# Searching among crystals that contain molybdenum for a given minimum direct gap

The task is to find, among 12 crystals that contain molybdenum, one whose minimum direct gap is 1.57 eV within 0.02 eV. Candidates are calculated one by one with PBE+D3(BJ), using VASP.

Earlier calculations give the volume per atom of each candidate, as listed in the following table.

| candidate | structure | volume per atom (Å³) |
|---|---|---|
| Mo2SeS3 | P2_1/m | 17.93 |
| Mo4TeSe7 | Pm | 20.31 |
| WMoS4 | R3m | 17.27 |
| WMoTe2Se2 | Imm2 | 22.07 |
| WMoTeSe3 | Imm2 | 20.93 |
| Mo3Se5S | Cm | 19.28 |
| WMoS4 | Pmma | 17.35 |
| W2Mo2Se3S5 | Pm | 18.35 |
| Mo2Se3S | P-6m2 | 19.09 |
| TaVMo2O11 | R3m | 14.86 |
| WMo3S8 | Imm2 | 17.30 |
| W3MoSe8 | P-6m2 | 19.84 |

For crystals that contain molybdenum, earlier results link a larger volume per atom to a smaller minimum direct gap in most cases. The choice of the next candidate follows this rule.

1. The first candidate is Mo3Se5S, whose minimum direct gap comes out at 1.35 eV.
2. Below the target as it is, this result calls for a crystal with a smaller volume per atom. The choice falls on WMoS4 (Pmma), with 17.35 Å³, which gives 1.43 eV.
3. This is too low, so a crystal with a smaller volume per atom comes next: WMoS4 (R3m), with 17.27 Å³. It gives 1.56 eV.

That matches the target of 1.57 eV within the tolerance, so this is the crystal that was looked for.